## Searching crystals of space group Fm-3m that contain oxygen for a target mean nearest-neighbour distance

The search asks which of 10 crystals of space group Fm-3m that contain oxygen has a mean nearest-neighbour distance of 2.22 Å, within 0.01 Å. The mean nearest-neighbour distance is calculated with AM05 in VASP, one candidate at a time. For every candidate, the mean atomic mass is known in advance and is listed in the following table.

| candidate | mean atomic mass (u) |
|---|---|
| Ba2MgWO6 | 57.88 |
| HfTiGe2O6 | 46.76 |
| GeAsO3 | 39.11 |
| Sr2ZnWO6 | 52.05 |
| Sr2TaInO6 | 56.70 |
| PbAsO3 | 66.02 |
| Ba2HfTiO6 | 59.70 |
| SnAsO3 | 48.33 |
| ZnWPb2O6 | 75.96 |
| ZrSnPb2O6 | 72.03 |

Since earlier results for crystals of space group Fm-3m that contain oxygen show that those with a higher mean atomic mass mostly also have a larger mean nearest-neighbour distance, the mean atomic mass served as a guide in choosing the next candidate. The first candidate is GeAsO3, which gives 2.04 Å. To bring the value up, the search turns to ZrSnPb2O6, which has a higher mean atomic mass of 72.03 u. Its result is 2.22 Å. That result matches the target of 2.22 Å, so this crystal is the one that was sought.